Target: a refractive index of 1.878, within 0.010. Candidates: 9 crystals that contain oxygen. Method: SG4 in VASP, one candidate per run. Values of band gap for each candidate, from earlier calculations, are listed below.

| candidate | band gap (eV) |
|---|---|
| GeO2 (P3_121) | 3.45 |
| SrBiAsO6 (P312) | 1.70 |
| Mg2AlGa3O8 (R-3m) | 3.48 |
| SrAs2O6 (P-31m) | 3.55 |
| Ba2MgO3 (P-3m1) | 2.00 |
| BaZrO3 (cubic perovskite) | 3.18 |
| SrBi2O6 (P-31m) | 1.32 |
| AlAgO2 (R-3m) | 1.49 |
| Al3InO4 (Amm2) | 2.11 |

In earlier results for crystals that contain oxygen, band gap and refractive index mostly change in opposite directions. Candidates are chosen accordingly.

BaZrO3 is calculated first and gives 2.222. Too high. Moving to a larger band gap, the next run is Mg2AlGa3O8 (band gap 3.48 eV), with a result of 1.881. With this result the target of 1.878 is met. This is the crystal sought.